We search 11 crystals that contain arsenic for a band gap of 1.22 eV, with a tolerance of 0.10 eV, calculating one candidate at a time with r2SCAN in GPAW 26.7.0. The geometries come from an earlier relaxation with PBE. The table below lists the mean atomic mass of each candidate, which is already known.

```
candidate,structure,mean atomic mass (u)
AlAs,wurtzite,51.0
LiScAs2O7,C2,28.5
Ga2AsP,R3m,61.3
Al2Ga4As3P3,P-4m2,54.2
Li2NiAs2,Cmcm,44.5
Ag2SnAs2S6,P-3,61.5
Nb2AsPO10,P-4m2,32.3
BaZnAsF,P4/nmm,74.2
Al2AsP,R3m,40.0
AlGa3Sb3As,P3m1,84.5
AlGa3Sb2As2,Cm,78.7
```

To guide the choice, we rely on earlier results for crystals that contain arsenic: where the mean atomic mass is higher, the band gap is mostly smaller.

Our first candidate, BaZnAsF, gives 0.59 eV. Too low. A lower mean atomic mass should help, so Ga2AsP is next, with a mean atomic mass of 61.3 u. It gives 1.23 eV. That matches the target of 1.22 eV within the tolerance, and the search is complete after two runs.